This search concerns In3SbAsP (Cm). We want the biaxial strain in the (001) plane at which its mean nearest-neighbour distance is 2.6023 Å, within 0.0020 Å. All runs use PBEsol in CP2K 2026.2. The available settings are -3.6, -2.4, -1.2 and 0 %. No other values can be used.

Run 1 is at −1.2 %. We get 2.6253 Å. The value so far is too high. Since stretching a crystal usually moves its atoms apart, we move to −3.6 %. It gives 2.6033 Å. This lies within the tolerance. The search took two runs.